The share of P replaced by As at which the bulk modulus of TaP (I4_1md) attains 213 GPa, within 1 GPa, was located by means of PBEsol calculations in VASP. Runs are available at 0, 25, 50, 75 and 100 % and at no other settings.

The first run was performed at 75 % and gave 198 GPa. The value is too low, and one point alone does not indicate the direction of the trend. A second run at 25 % gave 213 GPa. The result is within the tolerance, and no further runs were needed. In total the search took two runs.